Finding the pressure that gives Si3Ge2SnC2 (Pm) a chosen volume per atom

Which pressure gives Si3Ge2SnC2 (Pm) a volume per atom of 14.44 Å³, within 0.10 Å³? This is found by calculation, with PET-OMAD-S in UPET 0.3.1. The choice is restricted to 0, 5, 10, 15 and 20 GPa.

First run at 15 GPa: the result is 13.94 Å³.

10 GPa is tried next because the value so far is too low and pressure lowers the volume per atom. The result is 14.38 Å³.

That meets the target of 14.44 Å³ within the tolerance, so no further runs are needed.